To determine at which strain along [110] under uniaxial stress the volume per atom of FeBiSO2 (P4mm) comes to 17.015 Å³ (within 0.020 Å³), we performed a series of PET-OMat-S calculations with UPET 0.3.1. Runs can be carried out only at 0, +1.5, +3 and +4.5 %, with no intermediate settings.

The first run, at 0 %, gives 16.898 Å³.

So far the value is too low. It is known that stretching a crystal usually gives it more volume, and the search therefore continues with +1.5 %, for which we obtain 17.007 Å³. The value is within the tolerance, which ends the search.